Calculations in SIESTA 5.4.2 with PBEsol+D3 are used here. They should find the pressure at which Ca2ZnCl2O2 (I4/mmm) reaches a maximum zone-centre phonon frequency without LO shift of 642.1 cm⁻¹, within 5.0 cm⁻¹. For this search, the available settings are 0, 5, 10 and 15 GPa. Values in between cannot be calculated.

We start at 0 GPa. The result is 630.0 cm⁻¹. At the end of the range, the first run gave a value that is too low. That leaves settings on one side only. Next is 10 GPa, which gives 725.7 cm⁻¹. The target lies between the results at 0 GPa and 10 GPa. So 5 GPa, between the two, comes next. It gives 653.0 cm⁻¹. At this point the search stops. Neither 0 GPa nor 5 GPa is within the tolerance, although 642.1 cm⁻¹ lies between their results. The two are neighbours. Closest is 5 GPa, with 653.0 cm⁻¹. Interpolating linearly gives about 2.6 GPa for the target.